### Which of the crystals of space group I4/mmm has the wanted volume per atom

Here I look among 10 crystals of space group I4/mmm for one with a volume per atom of 36.74 Å³ within 0.50 Å³, calculating each candidate in turn with PBE+D4 in VASP 6.6.1. The mean atomic mass of each candidate is already known and listed below.

| candidate | mean atomic mass (u) |
|---|---|
| Cu | 63.5 |
| In | 114.8 |
| YNi2P2 | 53.6 |
| Sn | 118.7 |
| MoSi2 | 50.7 |
| Sb | 121.8 |
| Lu2BiN2 | 117.4 |
| Mg | 24.3 |
| Ba4Sb2N | 115.3 |
| SiO2 | 20.0 |

Among crystals of space group I4/mmm, a higher mean atomic mass has mostly gone with a larger volume per atom in earlier results, and this guides my choice.

1. First I calculate Mg: 22.26 Å³.
2. The result is below the target. Next I try Ba4Sb2N, whose mean atomic mass is higher (115.3 u), and obtain 36.45 Å³.

This is the crystal I was looking for, found after two runs.